It was to be found at which biaxial strain in the (001) plane the in-plane stress of LaScO3 (Pnma) comes to 4.1 GPa, within 0.5 GPa. For this, calculations were run with MACE-MPA-0 in MACE 0.3.16. Runs can only be carried out at the following settings: -2.4, -1.2, +1.2 and +2.4 %.

The search was started at +2.4 %, where 5.6 GPa was obtained. Because the result so far was too high and more stretching needs more tensile stress, +1.2 % was chosen next. It gave 2.9 GPa. Neither +1.2 % nor +2.4 % gives a result within the tolerance, although the target of 4.1 GPa lies between their results and no available setting lies between them. The closest value, 2.9 GPa, was obtained with +1.2 %. The target would be reached at about +1.7 % on a straight line between the two.